Target: a defect formation energy of 2.8 eV, tolerance 0.3 eV, among 8 point defects in crystals that contain yttrium. The calculations use PET-OMat-S in UPET and treat one candidate at a time.

The outward shift of the neighbours of each candidate is known from earlier calculations and appears below.

| candidate | crystal structure | defect | mean outward shift of neighbours (Å) |
|---|---|---|---|
| YSc3AlN5 | Cm | Y-on-Sc antisite (site 1 of 3), cell of 30 atoms | 0.065 |
| LaYCuO4 | I4mm | La vacancy, cell of 34 atoms | 0.109 |
| Y3Hf3CoHg2 | Amm2 | Co-on-Hg antisite, cell of 27 atoms | -0.111 |
| Y2Sc3InN6 | Cm | Y vacancy (site 1 of 2), cell of 23 atoms | 0.131 |
| LaYTa2O8 | C2 | Y-on-Ta antisite (site 1 of 2), cell of 24 atoms | 0.267 |
| Y4AlInN6 | P3m1 | N vacancy (site 4 of 6), cell of 35 atoms | 0.146 |
| YScGaN3 | P3m1 | N vacancy (next to 3 Ga and 3 Y), −3% biaxial strain in the (0001) plane, cell of 23 atoms | 0.032 |
| Y3Sc5N8 | Pmm2 | N vacancy (site 4 of 6), cell of 31 atoms | 0.112 |

In point defects in crystals that contain yttrium, a larger outward shift of the neighbours usually comes with a higher defect formation energy, according to earlier results. The search relies on this.

We start with the La vacancy in LaYCuO4. Its defect formation energy comes out as 12.1 eV. The value is too high. Next comes the Co-on-Hg antisite in Y3Hf3CoHg2, with a smaller outward shift of the neighbours of -0.111 Å, and it gives 0.5 eV. Since the value is too low, we choose the N vacancy in YScGaN3, whose outward shift of the neighbours is larger at 0.032 Å. Its result is 2.6 eV. The value falls within the tolerance, which makes this the crystal the search looks for.